Target minimum direct gap within a group of crystals that contain niobium

Among 12 crystals that contain niobium, which one has a minimum direct gap of 0.82 eV, within 0.08 eV? PBEsol calculations in GPAW are run for one candidate at a time. Formation energy for each candidate, from earlier calculations:

| candidate | structure | formation energy (eV/atom) |
|---|---|---|
| TaNb2AsO10 | P-4 | -2.3102 |
| K2NbBiO6 | Fm-3m | -1.8959 |
| NbAsO4 | Cmmm | -1.9256 |
| K3TaNb2O9 | P4/mmm | -2.6479 |
| ScNbO4 | P-4m2 | -3.0569 |
| K2TaNbO6 | P4mm | -2.6670 |
| MgTaNbO6 | P4_2nm | -2.8430 |
| Ta2NbPO10 | Pmm2 | -2.3830 |
| TaNb2PO10 | Pm | -2.4346 |
| Mg2NbAlO6 | Fm-3m | -2.4696 |
| AgNbO3 | P4/mbm | -1.8836 |
| NbRhGe | half-Heusler | -0.5926 |

For crystals that contain niobium, earlier results indicate that the minimum direct gap is mostly smaller where the formation energy is higher. The search uses this to decide which candidate to try.

Starting with TaNb2AsO10 gives a minimum direct gap of 3.10 eV. Above the target. A higher formation energy is needed, so AgNbO3 comes next, with -1.8836 eV/atom. Its result is 0.79 eV. This is the one that was looked for, with the target of 0.82 eV met.